## Screening crystals of space group P-42m that contain phosphorus for a given lattice parameter a

Which of 15 crystals of space group P-42m that contain phosphorus has a lattice parameter a of 6.0570 Å, within 0.0500 Å? I calculate the lattice parameter a one candidate at a time with LDA in CP2K 2026.2. The table shows the mean atomic mass, which is known for all candidates.

```
candidate   mean atomic mass (u)
In4AsP2N                   76.27
B4SbAs2P                   43.23
Ga2In2Sb3P                 95.67
AlGaIn2P4                  56.28
In4SbAs2P                  95.23
Al4SbAs2P                  51.31
AlGa2InP4                  50.64
Ga4SbAs2P                  72.68
Ga4Sb2AsP                  78.54
In4AsPN2                   74.15
AlGaB2P4                   30.28
In4SbAsP2                  89.74
Al4SbAsP2                  45.82
Zn5CdP4                    56.32
Ga4SbAsP2                  67.19
```

I rely on a trend from earlier results for crystals of space group P-42m that contain phosphorus: those whose mean atomic mass is higher mostly have a lattice parameter a that is larger. My first run is for B4SbAs2P. The lattice parameter a is 4.7927 Å. Below the target, so the next candidate should have a higher mean atomic mass. Ga2In2Sb3P, at 95.67 u, gives 6.0883 Å. The result is close enough to 6.0570 Å. I take this crystal as the answer.